Let me now determine at which share of In replaced by Ga the mean nearest-neighbour distance of Sc2AlInN4 (P2/m) equals 2.180 Å to within 0.003 Å. I calculate it with PBEsol, running VASP 6.6.1. Runs are possible at 0, 33.3, 66.7 and 100 %, and at no other settings.

My first calculation is at 66.7 %. It gives 2.131 Å. The result lies below the target, and a second run is needed to find the direction. At 100 % it comes out at 2.125 Å. That moved away from the target. The next run is therefore at 33.3 %, on the other side, and gives 2.152 Å. The last step went the right way but not far enough, so I go on to 0 %. This gives 2.178 Å. This is near enough to 2.180 Å, and the search is finished.